# Finding a crystal with a given density of states near the Fermi level among films that contain titanium

Task: find which of 14 films that contain titanium had a density of states near the Fermi level of 0.60 states/eV per atom, within 0.03 states/eV per atom. The density of states near the Fermi level was calculated with PBEsol in VASP 6.6.1, one candidate at a time. Earlier calculations had given the mean nearest-neighbour distance for every candidate. These values are listed below.

```json
[
  {"candidate": "TiTaSi2(100)", "crystal structure": "Immm", "film": "3.5 Å", "mean nearest-neighbour distance (Å)": 2.54},
  {"candidate": "TiW4(110)", "crystal structure": "C2/m", "film": "8.4 Å", "mean nearest-neighbour distance (Å)": 2.58},
  {"candidate": "TiAl(101)", "crystal structure": "P4/mmm", "film": "9.2 Å", "mean nearest-neighbour distance (Å)": 2.75},
  {"candidate": "TiTaSi2Ge2(110)", "crystal structure": "F222", "film": "8.5 Å", "mean nearest-neighbour distance (Å)": 2.54},
  {"candidate": "Ti2Mo3(100)", "crystal structure": "C2/m", "film": "12.7 Å", "mean nearest-neighbour distance (Å)": 2.58},
  {"candidate": "TiW2(100)", "crystal structure": "Fmmm", "film": "6.3 Å", "mean nearest-neighbour distance (Å)": 2.60},
  {"candidate": "KTiSe2(11-20)", "crystal structure": "R3m", "film": "5.6 Å", "mean nearest-neighbour distance (Å)": 2.66},
  {"candidate": "TiOF(0001)", "crystal structure": "R-3m", "film": "11.5 Å", "mean nearest-neighbour distance (Å)": 2.09},
  {"candidate": "TiTaAl2(110)", "crystal structure": "Pmmm", "film": "6.9 Å", "mean nearest-neighbour distance (Å)": 2.74},
  {"candidate": "TiNiSi2(001)", "crystal structure": "Pmmn", "film": "4.8 Å", "mean nearest-neighbour distance (Å)": 2.35},
  {"candidate": "ZrTi4N5(001)", "crystal structure": "I4/m", "film": "4.3 Å", "mean nearest-neighbour distance (Å)": 2.07},
  {"candidate": "Ti2S2O(11-20)", "crystal structure": "P-6m2", "film": "8.4 Å", "mean nearest-neighbour distance (Å)": 2.16},
  {"candidate": "TiNiSi4(11-20)", "crystal structure": "R-3m", "film": "7.3 Å", "mean nearest-neighbour distance (Å)": 2.32},
  {"candidate": "Ti3CN2(100)", "crystal structure": "C2/m", "film": "9.0 Å", "mean nearest-neighbour distance (Å)": 2.04}
]
```

Previous results for films that contain titanium had shown that the density of states near the Fermi level was mostly higher where the mean nearest-neighbour distance was larger. This was used to pick candidates.

A first calculation on ZrTi4N5(001) gave a density of states near the Fermi level of 0.47 states/eV per atom.

Too low, so a crystal with a larger mean nearest-neighbour distance was taken next: Ti2S2O(11-20) (mean nearest-neighbour distance 2.16 Å). It gave 0.37 states/eV per atom.

For Ti2S2O(11-20), the result moved away from the target, against the expected trend. The mean nearest-neighbour distance alone did not settle it. The search was continued. Since the value was too low, the next candidate needed a larger mean nearest-neighbour distance. TiNiSi2(001), at 2.35 Å, was run and gave 0.58 states/eV per atom.

Its result lay within the tolerance, so this was the crystal looked for. The search ended after three runs.